Which of the 9 crystals of space group P4/mmm reaches an effective hole mass of 0.171 mₑ, within 0.020 mₑ? We answer this by calculating candidates one at a time with PBE in FLEUR MaX-R8.1. Before these calculations, the structures had already been relaxed with r2SCAN.

We start from the band gap of each candidate, which earlier calculations provide:

```
candidate  band gap (eV)
HfSnSO2              0.7
ZrTiPb2O6            1.7
CsRbH2               2.2
RbKH2                2.8
RbLiH2               1.9
ScAl2GaN4            0.8
HfTiPb2O6            1.7
CsSnI2Cl             0.4
YScAl2N4             0.4
```

We let earlier results guide the search. For crystals of space group P4/mmm, those with a larger band gap have mostly shown a larger effective hole mass. For the first candidate, CsRbH2, the result is 0.738 mₑ. The result is above the target, which points to a crystal with a smaller band gap. Next is HfSnSO2 (0.7 eV), giving 0.126 mₑ. Drawing a straight line through the last two results, we expect the target at a band gap of roughly 0.8 eV. ScAl2GaN4, with 0.8 eV, is the nearest remaining candidate and gives 0.330 mₑ. The search has ended without a match. Taken together, the results so far and the rule that guided the search place the wanted crystal at band gap between 0.7 eV and 0.8 eV, but none of the untried candidates falls in that range. The nearest result came from HfSnSO2, at 0.126 mₑ.